Adjusting biaxial strain in the (0001) plane to set the in-plane stress of Ta2NbO6 (P-3m1)

Objective: find the biaxial strain in the (0001) plane at which the in-plane stress of Ta2NbO6 (P-3m1) reaches -4.06 GPa within 0.60 GPa. Each run is a PBE calculation in GPAW. Runs are available only at the following settings: -2.4, -1.2, +1.2 and +2.4 %.

At -2.4 %, the calculated value is -5.18 GPa. As more stretching needs more tensile stress, a value that is too low indicates on which side to continue. The next run uses -1.2 % and yields -3.65 GPa. The result agrees with the target of -4.06 GPa within the tolerance. The search is complete after two runs. Between the calculated points, -4.06 GPa would be reached near -1.52 %, as obtained by interpolation.